Screening crystals of 5 elements for a desired formation energy

Calculations with PBEsol in VASP 6.6.1 are used to find, among 15 crystals of 5 elements, a crystal with a formation energy of −2.96 eV/atom, within 0.10 eV/atom. The candidates are treated one at a time.

Earlier calculations provide the volume per atom for every candidate. These values are collected below.

| candidate | volume per atom (Å³) |
|---|---|
| Hg6Pb2Te6SeS (R3m) | 33.44 |
| Ca3Li3SbAsP (P-6) | 21.23 |
| Al4Ga4Sb6PN (I-42m) | 24.97 |
| Li4CuAgAu2O4 (Fmm2) | 12.64 |
| Zn3Si2GeC3S3 (P31m) | 14.20 |
| YTaSiGeO8 (I-4m2) | 11.44 |
| Zr4Hf2TiNbO16 (Imm2) | 12.22 |
| BaSrZrPbO6 (P4_2/mmc) | 14.83 |
| HfSiGeSnO8 (Pm) | 10.42 |
| BaAlGaH2O3 (P-62c) | 12.72 |
| Al2Ga2SbAsP2 (P-4) | 22.82 |
| K2Li2Ta3NbO12 (R3) | 12.29 |
| SrCaHfGeO6 (F-43m) | 12.01 |
| YSc3GaInN6 (Cm) | 11.75 |
| ZrHfTi3MoN6 (Cm) | 10.21 |

As earlier results for crystals of 5 elements show, those with a larger volume per atom mostly have a higher formation energy as well, and this relationship informs the order in which candidates are examined.

Starting with Hg6Pb2Te6SeS, the calculated formation energy is −0.12 eV/atom. This value is too high, so a crystal with a smaller volume per atom is considered next: BaSrZrPbO6, whose volume per atom is 14.83 Å³. It gives −2.58 eV/atom. Linear estimation from the two latest results indicates a volume per atom of about 11.96 Å³. Of those remaining, SrCaHfGeO6 (12.01 Å³) is the nearest, and it gives −2.93 eV/atom. With this result, the crystal sought has been found, the target of −2.96 eV/atom having been met after three runs.